# Selection of a crystal with a given minimum direct gap from crystals of space group Cc

Objective: identify which of 11 crystals of space group Cc has a minimum direct gap of 2.95 eV, within 0.09 eV. The minimum direct gap is calculated for one candidate at a time with LAK in VASP 6.6.1. Atomic positions and cell parameters were taken from a preceding PBEsol relaxation.

The following table gives the mean atomic mass of every candidate, which is available in advance.

\begin{tabular}{lr}
\hline
candidate & mean atomic mass (u) \\
\hline
Ga2Se3 & 75.3 \\
LiAgCS3 & 37.2 \\
GaIn2Sb3 & 110.8 \\
BaPCl & 67.9 \\
TiSiN2O & 24.0 \\
LiAgCO3 & 29.1 \\
LiAgSe3C & 60.6 \\
Al2InN3 & 35.1 \\
GeCO4 & 24.8 \\
Ge2SiN4 & 32.8 \\
GaB2Sb3 & 76.1 \\
\hline
\end{tabular}

Earlier results for crystals of space group Cc show that those with a higher mean atomic mass mostly have a smaller minimum direct gap. This guides the choice of candidates.

Run 1, BaPCl: 1.26 eV. Below target. Selecting a lower mean atomic mass: Ge2SiN4, mean atomic mass 32.8 u, result 3.53 eV. From a linear estimate, the target corresponds to a mean atomic mass near 41.8 u. LiAgCS3, with 37.2 u, is the nearest remaining choice and gives 1.88 eV. Since the value falls short of the target, the search moves to a lower mean atomic mass. Al2InN3, at 35.1 u, gives 2.90 eV. The search is complete: the crystal sought has been identified after four runs.